## Progress on a search of silicon-doped crystals that contain phosphorus by substitution energy

We are looking for a crystal among 9 silicon-doped crystals that contain phosphorus whose substitution energy is 2.0 eV, to within 0.1 eV. Each candidate is calculated with PET-OMAD-S in UPET 0.3.1, one after the other.

Earlier calculations already give the change in volume per atom for every candidate. These values are collected here.

| candidate | crystal structure | defect | change in volume (%) |
|---|---|---|---|
| Ti2Pb2P3F3 | Pmmm | Si-doped, cell of 30 atoms | 0.284 |
| In3AsP2 | P-3m1 | Si-doped, cell of 24 atoms | 0.705 |
| In6SbP5 | Cm | Si-doped, cell of 36 atoms | 0.373 |
| Al2Ga4P5N | C2 | Si-doped, cell of 36 atoms | -0.553 |
| AgAsPI | Pmm2 | Si-doped, cell of 32 atoms | -0.360 |
| GaInP2 | R3m | Si-doped, +1.5% biaxial strain in the (0001) plane, cell of 28 atoms | 0.297 |
| AlInAsP | Pmm2 | Si-doped, cell of 32 atoms | 0.762 |
| Al2GaP3 | Imm2 | Si-doped, cell of 30 atoms | 0.877 |
| Al4GaAsP4 | Cm | Si-doped, cell of 30 atoms | 1.079 |

Among silicon-doped crystals that contain phosphorus, a larger change in volume per atom has mostly gone together with a higher substitution energy in earlier results. That trend helps decide which candidate to try next.

The first candidate is Si-doped Al4GaAsP4, and its substitution energy comes out as 2.3 eV. That is too high, so the next candidate should have a smaller change in volume per atom. We chose Si-doped AlInAsP, whose change in volume per atom is 0.762 %, and it gives 1.7 eV. A straight line through the last two results puts the target at a change in volume per atom of about 0.921 %. Of the remaining candidates, Si-doped Al2GaP3 (0.877 %) comes nearest, and it gives 2.0 eV. That matches the target of 2.0 eV within the tolerance, and the search ends after three runs.